Co4Ni5Cu3 (Pmm2): setting the density by pressure

For Co4Ni5Cu3 (Pmm2), runs with PBEsol in VASP search for the pressure that brings the density to 10.14 g/cm³, within 0.04 g/cm³. Sampling is restricted to 0, 5, 10, 15 and 20 GPa, with nothing in between.

Starting at 0 GPa yields 9.37 g/cm³. The value so far is too low. Since pressure raises the density, the next run moves to 10 GPa, which gives 9.78 g/cm³. A straight line through the last two runs reaches the target at about 18.8 GPa. The nearest available setting, 20 GPa, gives 10.13 g/cm³. The target of 10.14 g/cm³ is met within the tolerance, and the search is complete after three runs.